A prescribed change in volume per atom for ScTaO4 (P-4m2) and the pressure required to reach it

It is asked at which pressure the change in volume per atom of ScTaO4 (P-4m2) reaches −3.6 %, within 0.2 %. The question is answered by calculations with PBEsol in VASP 6.6.1. The settings open to calculation are restricted to 2.5, 5, 7.5 and 10 GPa.

At 5 GPa, the first run yields −2.4 %.

The result lies above the target, and one run does not indicate the direction of change. A second run is therefore made at 7.5 GPa, giving −3.5 %.

The tolerance is thereby met, and no further runs are needed.